At which biaxial strain in the (0001) plane does the mean nearest-neighbour distance of Si12GeSn (R3m) come to 2.3784 Å within 0.0007 Å? This was determined from a series of PET-MAD-S 1.6 calculations performed with UPET 0.3.1. Runs are available at -1.5, -0.75, 0, +0.75 and +1.5 % and at no other settings.

The initial setting of -1.5 % results in 2.3634 Å. The value obtained so far is too low. Since stretching a crystal usually moves its atoms apart, the next run was made at -0.75 %, which gives 2.3686 Å. The last two values, joined by a straight line, point to about +0.66 %. Since +0.75 % is the closest available setting, it was used next and gives 2.3754 Å. A straight line through the last two runs reaches the target at about +1.41 %. The nearest available setting is +1.5 %, which gives 2.3782 Å. As this falls within the tolerance, the search stops, having taken four runs in total.

The following table gives every run mentioned above, in the sequence in which the runs were carried out.

<table>
<tr><th>strain (%)</th><th>mean nearest-neighbour distance (Å)</th></tr>
<tr><td>-1.5</td><td>2.3634</td></tr>
<tr><td>-0.75</td><td>2.3686</td></tr>
<tr><td>0.75</td><td>2.3754</td></tr>
<tr><td>1.5</td><td>2.3782</td></tr>
</table>